We look for an effective electron mass of 0.677 mₑ, within 0.020 mₑ, among 13 crystals that contain tin. Each candidate is calculated separately. The method is LDA, the program VASP 6.6.1.

The table shows the band gap for each candidate. These values come from earlier calculations.

| candidate | band gap (eV) |
|---|---|
| GaInCd3SnO8 (Cm) | 0.389 |
| ZrSnPb2O6 (P4mm) | 2.296 |
| Sn3Se2S4 (P3m1) | 0.704 |
| SiGeSn2O8 (Immm) | 1.697 |
| KLaSn2O6 (P4/mmm) | 1.761 |
| K2Sn2Se5 (C2/c) | 0.815 |
| Ba4ZrSnO8 (C2/m) | 3.348 |
| Si3SnO8 (C2) | 3.484 |
| TiSnPb2O6 (Pmm2) | 2.309 |
| Hf4TiSi2SnO16 (P-4m2) | 3.758 |
| HfGe3Sn4N8 (Pm) | 0.897 |
| TiSnS4 (I-4) | 0.777 |
| SnSiO4 (P-6m2) | 2.923 |

Earlier results hold a useful hint for crystals that contain tin. Those with a larger band gap tend to have a larger effective electron mass. So the band gap guides the search.

1. We begin with K2Sn2Se5 and obtain 0.448 mₑ.
2. This is too low. So we pick a crystal with a larger band gap: ZrSnPb2O6, with 2.296 eV. It gives 0.337 mₑ.
3. The result for ZrSnPb2O6 moved away from the target, against the rule of thumb. So the band gap is not all that counts. We continue the search. Since the result is too low, Hf4TiSi2SnO16 is chosen next for its larger band gap of 3.758 eV, and it gives 0.713 mₑ.
4. Linear estimate puts the band gap at about 3.618 eV, so Si3SnO8 (3.484 eV) is next. It gives 0.676 mₑ.

The result is close enough to 0.677 mₑ, and the search stops here.